We sought the share of Te replaced by S at which the lattice parameter a of CrSiTe3 (single layer) reached 6.4032 Å to within 0.0900 Å, using PBE calculations in Quantum ESPRESSO 7.5. Only the settings 0, 16.7, 66.7, 83.3 and 100 % were accessible to the calculations.

A first run at 0 % gave 6.8341 Å. With the first run at one end of the range and its value too high, the remaining settings all lay on one side. We ran 16.7 % next and obtained 6.6727 Å. From a straight line through the last two points, the target lay at about 45 %. The run at 66.7 %, the nearest setting, gave 6.2297 Å. Between the neighbouring settings 16.7 % and 66.7 % the result passed the target of 6.4032 Å, but both values were outside the tolerance. We therefore recorded 66.7 %, whose value of 6.2297 Å was closest, and noted that a straight line between the two results reached the target at about 47 %.